Which of the sheets that contain molybdenum has the wanted energy above the bulk

The task is to find, among 10 sheets that contain molybdenum, one whose energy above the bulk equals 0.21 J/m² within 0.01 J/m². Calculations with rev-vdW-DF2 in Quantum ESPRESSO are done one candidate at a time. Each candidate's layer spacing is available from earlier calculations. These values appear in the table that follows.

\begin{tabular}{lrr}
\hline
candidate & form & layer spacing (Å) \\
\hline
MoBr2O2 & 2 layers & 7.579 \\
WMoSe4 & 2 layers & 6.564 \\
Mo4Se5S3 & 2 layers & 6.464 \\
MoS2 & 4 layers & 6.187 \\
MoBiN3 & 2 layers & 4.970 \\
WMoS4 & 2 layers & 6.180 \\
MoSe2 & 2 layers & 6.556 \\
ReMoS4 & 2 layers & 6.167 \\
WMoSe2S2 & 2 layers & 6.396 \\
Mo3TeSe5 & 2 layers & 6.669 \\
\hline
\end{tabular}

Earlier results for sheets that contain molybdenum show a pattern. Those with a larger layer spacing mostly have a lower energy above the bulk. This guides the choice of candidates.

The search starts with MoSe2, which gives 0.37 J/m². This is too high. The next candidate should have a larger layer spacing. We take WMoSe4, with a layer spacing of 6.564 Å. It gives 0.37 J/m². Too high. We move to a larger layer spacing and select Mo3TeSe5, with 6.669 Å. There the value is 0.36 J/m². The value is too high. A larger layer spacing is called for, so MoBr2O2 comes next (7.579 Å). The result is 0.20 J/m². This crystal meets the requirement, and the search ends.